The goal is a volume per atom of 8.599 Å³ for TiSi3O8 (Cmmm), within 0.010 Å³. We look for the biaxial strain in the (100) plane that gives it. The runs use rigid-ion Morse in LAMMPS. There are runs at -2.4, -1.6, -0.8 and 0 %. Those are the only settings we can use.

The search begins at 0 %, which gives 8.857 Å³.
The value came out too high. What we know is that stretching a crystal usually gives it more volume. So -1.6 % is the sensible next step. It gives 8.688 Å³.
A linear estimate from the last two points puts the target near -2.44 %. We run at -2.4 %, the closest available setting. That gives 8.605 Å³.
This is close enough to 8.599 Å³. We are done, after three runs.

All the runs are collected in the table that follows. The order is the order in which they were made.

```
strain (%),volume per atom (Å³)
0,8.857
-1.6,8.688
-2.4,8.605
```